### Adjustment of the volume per atom of W (bcc) through the share of W replaced by Fe

The aim is to identify the share of W replaced by Fe for which the volume per atom of W (bcc) equals 14.7 Å³ to within 0.2 Å³. This is addressed by calculations with VASP at the PBEsol level. Only the settings 0, 25, 50, 75 and 100 % could be sampled in the runs.

Starting at 100 %, the calculation yields 10.8 Å³. A value that was too low was obtained at the extreme setting used first, so that only one side of the range was left to be searched. The calculation with 75 % gave 12.0 Å³.

A straight line through the last two results reaches the target at about 19 %. The nearest available setting, 25 %, gives 14.6 Å³. This is within the tolerance of the target, 14.7 Å³, and the search was ended after three runs.